Goal: among 10 crystals of two elements, find one with a density of 8.495 g/cm³ within 0.200 g/cm³. The density is computed with r2SCAN in GPAW for one candidate after another. Known values of the mean atomic mass for all candidates:

| candidate | mean atomic mass (u) |
|---|---|
| Al5Ni (P4/mmm) | 32.3 |
| LaAg2 (P6/mmm) | 118.2 |
| Si3C (P3m1) | 24.1 |
| InAg3 (P-3m1) | 109.6 |
| Nb3Ge (Pm-3n) | 87.8 |
| Mg3In (P6_3/mmc) | 46.9 |
| FeSi (CsCl type) | 42.0 |
| AlSb (I-4m2) | 74.4 |
| Si3Ge (C2) | 39.2 |
| ZnAl (CsCl type) | 46.2 |

For crystals of two elements, earlier results link a higher mean atomic mass to a higher density in most cases. That guided which candidate I took.

Starting with Si3Ge, I obtain a density of 3.429 g/cm³.

Since the result is below the target, I picked a crystal with a higher mean atomic mass: InAg3, at 109.6 u. It gives 9.654 g/cm³.

Linear estimate from the last two results: a mean atomic mass of about 96.5 u. Nearest remaining candidate: Nb3Ge, with 87.8 u. Result: 8.572 g/cm³.

That matches the target of 8.495 g/cm³, and the search ends after three runs.